The question is at which biaxial strain in the (0001) plane the in-plane stress of AlB3P2N2 (P3m1) reaches -15.58 GPa, within 1.00 GPa. I answered it with GFN1-xTB calculations in tblite 0.8.0. Keep in mind that runs are only possible at -2.4, -1.2, +1.2 and +2.4 %, so the answer has to be one of those settings.

I started at +2.4 % and got 12.43 GPa.

The current value is too high, and more stretching needs more tensile stress. That makes +1.2 % the sensible next step. It gave 6.86 GPa.

A straight-line fit to the last two runs points to about -3.6 %. The nearest setting is -2.4 %, with a result of -16.24 GPa.

That sits within the tolerance of the target, so no further runs are needed. Total: three runs.